## In2AsP (P-4m2): finding the share of In replaced by Ga that gives a target volume per atom

At which share of In replaced by Ga does the volume per atom of In2AsP (P-4m2) come to 24.699 Å³, within 0.300 Å³? This is determined here by calculations with SevenNet-0, carried out in SevenNet 0.13.0. Only the settings 0, 25, 50, 75 and 100 % were available for the runs.

At 75 %, the first calculation gives a value of 23.392 Å³. The result falls short of the target, and one run is not enough to tell which way to go. At 50 %, the second run yields 24.766 Å³. The result lies within the tolerance, and the search is complete after two runs.